## Searching sheets that contain zirconium for a target ionisation energy

The task is to find a crystal with an ionisation energy of 7.861 eV, within 0.060 eV, among 16 sheets that contain zirconium. Calculations run one by one with PBEsol in GPAW.

Earlier calculations give the mean nearest-neighbour distance for every candidate. These values are listed here.

```
candidate     mean nearest-neighbour distance (Å)
ZrSnN2Cl2                                  2.3004
ZrHfS6                                     2.3341
ZrHf2SeS5                                  2.5467
ZrSnS4                                     2.5451
ZrTe2                                      2.8953
ZrHfSn2N4Cl4                               2.2961
ZrHf2SnS8                                  2.5280
Zr3HfSe6S2                                 2.6125
ZrHf2Ti2S10                                2.4502
ZrO2                                       2.1010
Zr2SeS3                                    2.5616
Zr4TeSeS6                                  2.5723
Zr2HfSeS5                                  2.5483
ZrHf2S6                                    2.5334
Zr3Se4S2                                   2.5999
ZrHfSnSeS5                                 2.5325
```

Among sheets that contain zirconium, a larger mean nearest-neighbour distance mostly goes with a lower ionisation energy. This is known from earlier results. The search uses it to pick candidates.

1. The search starts with ZrHfS6, which gives 5.899 eV.
2. The result is below the target. ZrO2 has a smaller mean nearest-neighbour distance (2.1010 Å) and is tried next. It gives 7.901 eV.

This is the crystal the search was for. The search ends.